A target band gap among crystals of space group Pm that contain phosphorus

The aim is to find which of 12 crystals of space group Pm that contain phosphorus has a band gap of 1.62 eV to within 0.06 eV. Candidates are taken one at a time and calculated with PBE in Quantum ESPRESSO.

The candidates and their formation energy, as known from earlier calculations, are these:

```
candidate,formation energy (eV/atom)
In8As7P,-0.24
Al8As7P,-0.50
Ga2In2As3P,-0.28
AlGa2AuP4,-0.25
GaIn5P6,-0.26
In4SbAs2P,-0.18
AlIn5P6,-0.29
Al2Ga6P7N,-0.41
Sc4Ga3PN8,-0.90
AlGa5P6,-0.46
Ga8As7P,-0.35
Al2InBP4,-0.28
```

In crystals of space group Pm that contain phosphorus, as earlier results show, the band gap mostly decreases as the formation energy becomes higher. This served as our guide in the search.

First we calculate Al2InBP4 and obtain 0.60 eV.

Since the value is too low, the next choice is AlGa5P6, with a lower formation energy of −0.46 eV/atom. Its result is 1.59 eV.

Since this crystal meets the target, we stop here.